# Finding the pressure for a target lattice parameter a in Cu5Ir (R-3m)

At which pressure does the lattice parameter a of Cu5Ir (R-3m) come to 4.2766 Å? The answer is found by calculations with PBEsol in GPAW 26.7.0. A deviation of up to 0.0020 Å is accepted. Only the settings 0, 1.5, 3 and 6 GPa are available for runs.

The starting setting is 0 GPa. The calculated value there is 4.2993 Å. The value so far is too high. Since pressure usually shortens the lattice parameters, the next setting is taken from the side this points to. That setting is 1.5 GPa. It gives 4.2870 Å. The last two results define a straight line. This line meets the target at about 2.8 GPa. The next run uses the nearest setting, 3 GPa, and gives 4.2755 Å. This meets the tolerance. The workflow ends the search.